This section follows a search for the biaxial strain in the (10-10) plane that gives LuYAl2O6 (P-3m1) a mean nearest-neighbour distance of 1.920 Å, within 0.001 Å, the mean nearest-neighbour distance being calculated with MACE-MPA-0+D3(BJ) in MACE 0.3.16. The calculations, however, can be carried out only at the settings -0.8, 0, +0.8 and +1.6 %, and the answer must therefore be sought among these values.

At 0 %, the starting point, the result is 1.929 Å.

It is known that stretching a crystal usually moves its atoms apart. With the current value too high, this fixes the side on which the search must continue, and the run with −0.8 % returned 1.920 Å.

The value is within the tolerance, so the search stops at this point.